This part looks for a crystal among 9 crystals of space group I-42d whose minimum direct gap is 3.02 eV, with a tolerance of 0.08 eV. Candidates are calculated one after the other with PBE+D3(BJ), using VASP 6.6.1. The mean nearest-neighbour distance of each candidate is already known from earlier calculations and is listed in the table below.

| candidate | mean nearest-neighbour distance (Å) |
|---|---|
| SnS2 | 2.42 |
| AlCuSe2 | 2.40 |
| ZnCl2 | 2.29 |
| GaCuSe2 | 2.41 |
| SiSe2 | 2.30 |
| NaS2 | 2.31 |
| AlCuTe2 | 2.58 |
| MgIn2Se4 | 2.62 |
| AlCuS2 | 2.27 |

Earlier results for crystals of space group I-42d show that those with a larger mean nearest-neighbour distance mostly have a lower value of the minimum direct gap. This was used to guide the choice of candidates. The first calculation is for NaS2 and gives 2.07 eV. Since the result is below the target, a crystal with a smaller mean nearest-neighbour distance is chosen next. This is ZnCl2, whose mean nearest-neighbour distance is 2.29 Å, and it gives 3.99 eV. The result lies above the target, so SiSe2 is tried next, as its mean nearest-neighbour distance is larger (2.30 Å). It gives 2.26 eV. Since no untried candidate has a mean nearest-neighbour distance between 2.29 Å and 2.30 Å, which is where the results and the search rule place the wanted crystal, the search ends without a result. SiSe2 came closest, with 2.26 eV.